Finding a crystal with a chosen mean nearest-neighbour distance among crystals of three elements

The search looks among 9 crystals of three elements for one with a mean nearest-neighbour distance of 2.5803 Å, to within 0.0300 Å. Candidates are calculated one after the other with SevenNet-l3i5 in SevenNet.

The candidates and their known mean atomic mass are as follows:

```json
[
  {"candidate": "HfVO4 (I4_1md)", "mean atomic mass (u)": 48.9},
  {"candidate": "Al5Sb3As2 (I-4m2)", "mean atomic mass (u)": 65.0},
  {"candidate": "ZnCdO2 (P-4m2)", "mean atomic mass (u)": 52.4},
  {"candidate": "Ta6AgAu (Pm-3)", "mean atomic mass (u)": 173.8},
  {"candidate": "GaSnH5 (Immm)", "mean atomic mass (u)": 27.6},
  {"candidate": "WSnO5 (Pm)", "mean atomic mass (u)": 54.6},
  {"candidate": "HgZnTe2 (R3m)", "mean atomic mass (u)": 130.3},
  {"candidate": "La2Te2S (P-3m1)", "mean atomic mass (u)": 113.0},
  {"candidate": "Sc3AlN4 (Pm)", "mean atomic mass (u)": 27.2}
]
```

Among crystals of three elements, a higher mean atomic mass has mostly gone with a larger mean nearest-neighbour distance in earlier results, and the search uses this as a guide. Starting with GaSnH5, the mean nearest-neighbour distance comes out at 1.7339 Å. Since the value is too low, the search turns to a higher mean atomic mass, choosing La2Te2S (113.0 u). It gives 3.1089 Å. A straight line through the last two results puts the target at a mean atomic mass of about 80.2 u. Among the crystals left, Al5Sb3As2 comes nearest, at 65.0 u, and gives 2.5958 Å. This crystal is the one that was looked for, so the search ends after three runs.